**A target longitudinal speed of sound among crystals that contain aluminium**

We look for a longitudinal speed of sound of 6.3 km/s, to within 0.1 km/s, among 11 crystals that contain aluminium, calculating the candidates one by one with SevenNet-l3i5+D3(BJ) in SevenNet 0.13.0.

Before starting, we gather the mean nearest-neighbour distances of the candidates from earlier calculations, as shown in the table below.

```
candidate   structure  mean nearest-neighbour distance (Å)
Mg4Al6SO12      I-43m                                 1.84
TaAlPb2O6      P4/mmm                                 2.10
Al5GaN6            R3                                 1.89
AlCu2BSe4         I-4                                 2.20
RbHf2AlO6      P4/mmm                                 2.03
Al4GaAsP4         I-4                                 2.36
ScTa2AlO8          P2                                 1.93
Al4SbAs3         P3m1                                 2.49
YScAl2O6        P-3m1                                 1.92
AlInO3            R32                                 1.98
AlInP2          I-42d                                 2.41
```

Previous results for crystals that contain aluminium point to a simple trend, in which those with a larger mean nearest-neighbour distance mostly have a lower longitudinal speed of sound. The choice of candidates follows this trend. Mg4Al6SO12 goes first, with a longitudinal speed of sound of 7.7 km/s. The value is too high. RbHf2AlO6 has a larger mean nearest-neighbour distance, namely 2.03 Å, so it comes next, giving 6.3 km/s. So RbHf2AlO6 is the crystal we were looking for, with 6.3 km/s, found after two runs.